At which pressure does the mean nearest-neighbour distance of Zr2HfO6 (I4/mmm) reach 2.174 Å, within 0.002 Å? We answer this with a series of MACE-MPA-0+D3(BJ) calculations in MACE. Only the settings 0, 3, 6 and 12 GPa were available for the calculations, and any answer must be drawn from them.

The search opens with a run at 0 GPa, which gives 2.205 Å. The value so far was too high. Because pressure usually brings the atoms closer together, the next run used 6 GPa, which gave 2.188 Å. A linear estimate from the last two runs points to about 10.9 GPa, so we run at 12 GPa, the closest available setting, and obtain 2.173 Å. This meets the target of 2.174 Å within the tolerance, and the search stops.

The following table summarizes each of the runs described above, listed in the order they were made.

| pressure (GPa) | mean nearest-neighbour distance (Å) |
|---|---|
| 0 | 2.205 |
| 6 | 2.188 |
| 12 | 2.173 |